Among 12 crystals of space group Immm, the one with a maximum atomic spin moment of 1.508 μB is to be found, to within 0.040 μB. The candidates are calculated one at a time in FLEUR with PBE. The structures were not relaxed in these calculations. They had already been relaxed with PBEsol.

For each candidate, the density of states near the Fermi level has been calculated before. The values are as follows.

```
candidate  DOS within 0.2 eV of the Fermi level (states/eV per atom)
CoRu3                                                            1.4
VW2N3                                                            0.7
Nb2VN3                                                           0.6
CoIr2                                                            1.1
Ni2Pd                                                            1.6
Cr3CN2                                                           0.8
AlCo2Rh                                                          1.0
CoMo3                                                            1.0
Ni6Pd                                                            1.6
AlCo2Ir                                                          1.0
NbCr4N5                                                          0.6
ZnNi4O5                                                          0.4
```

From earlier results it is known that, for crystals of space group Immm, the maximum atomic spin moment is mostly smaller when the density of states near the Fermi level is higher. This rule, which is limited to crystals of space group Immm, is followed here. To begin with, the maximum atomic spin moment of CoIr2 is calculated. It is 0.787 μB. A lower density of states near the Fermi level should bring the value up, so Nb2VN3 is chosen, with 0.6 states/eV per atom. Its result is 0.972 μB. The result lies below the target. For this reason ZnNi4O5 is taken next, as its density of states near the Fermi level is lower (0.4 states/eV per atom). A value of 1.504 μB is obtained. The crystal that was sought has thus been found.